Search among crystals that contain hafnium for a specified density

The aim was to find which of 11 crystals that contain hafnium has a density of 6.47 g/cm³ to within 0.20 g/cm³. Candidates were calculated one after another with VASP 6.6.1 at the PBEsol level.

The table below summarizes the mean atomic mass of the candidates, which was known prior to the search.

| candidate | structure | mean atomic mass (u) |
|---|---|---|
| HfVCu2O4 | P4/mmm | 52.6 |
| ZrHfVGeO8 | I-4 | 43.4 |
| BaSrHfVO6 | F-43m | 55.0 |
| HfWH2O6 | R-3 | 46.0 |
| Ba2ZrHfO6 | Fm-3m | 64.0 |
| HfTiN2 | P2/m | 63.6 |
| Hf3CN2 | I4/mmm | 95.9 |
| Zr2HfSiO8 | I-42m | 43.1 |
| CaHfAl2O6 | Imm2 | 36.9 |
| Hf2AlInO6 | P4/mmm | 59.5 |
| Hf2WSiC4 | P3m1 | 77.1 |

The choice of the next candidate was based on earlier results for crystals that contain hafnium, according to which a higher mean atomic mass is mostly accompanied by a higher density.

For Hf3CN2, the first candidate, the density was calculated as 13.70 g/cm³.

The value being above the target, the next candidate was CaHfAl2O6, which has a lower mean atomic mass (36.9 u). It gave 6.19 g/cm³.

According to a linear estimate, the target corresponded to a mean atomic mass of about 39.1 u. The next candidate was Zr2HfSiO8 (43.1 u), which gave 6.79 g/cm³.

The search did not yield the wanted crystal. According to the rule followed and the results collected, its mean atomic mass should lie between 36.9 u and 43.1 u. No candidate that remains untried has a mean atomic mass in this interval. The closest result was obtained for CaHfAl2O6, for which 6.19 g/cm³ was computed.